We search 8 crystals that contain indium for a crystal with a density of states near the Fermi level of 0.277 states/eV per atom, accepting deviations up to 0.009 states/eV per atom. Each candidate is calculated separately with r2SCAN+D3(BJ) in GPAW. As a preliminary step, the crystal structures had been relaxed with PBE, and these structures were then used unchanged.

The candidates are listed below together with their mean atomic mass, which is known beforehand.

<table>
<tr><th>candidate</th><th>structure</th><th>mean atomic mass (u)</th></tr>
<tr><td>SrGa2In2</td><td>Imm2</td><td>91.3</td></tr>
<tr><td>InCuSe2</td><td>R3m</td><td>84.1</td></tr>
<tr><td>KIn4</td><td>I4/mmm</td><td>99.7</td></tr>
<tr><td>InHg</td><td>R-3m</td><td>157.7</td></tr>
<tr><td>InBi</td><td>P4/nmm</td><td>161.9</td></tr>
<tr><td>GaInSbAs3</td><td>P3m1</td><td>88.5</td></tr>
<tr><td>GaInBAs3</td><td>P3m1</td><td>70.0</td></tr>
<tr><td>GaInAsN</td><td>Pmm2</td><td>68.4</td></tr>
</table>

For crystals that contain indium, earlier results indicate that a higher mean atomic mass mostly comes with a higher density of states near the Fermi level, so the next candidate is picked accordingly.

The calculation for InHg, the first candidate, yields 0.420 states/eV per atom. This is too high, so the next candidate should have a lower mean atomic mass. We choose KIn4, whose mean atomic mass is 99.7 u, and obtain 0.336 states/eV per atom. Because the last result is too high, we move to InCuSe2, whose mean atomic mass of 84.1 u is lower. The calculation yields 0.110 states/eV per atom. The straight line through the last two results hits the target near 95.6 u in mean atomic mass. Of the crystals left, SrGa2In2 is nearest, with 91.3 u. It comes out at 0.272 states/eV per atom. That agrees with the target of 0.277 states/eV per atom closely enough, so this is the crystal in question, and the search stops.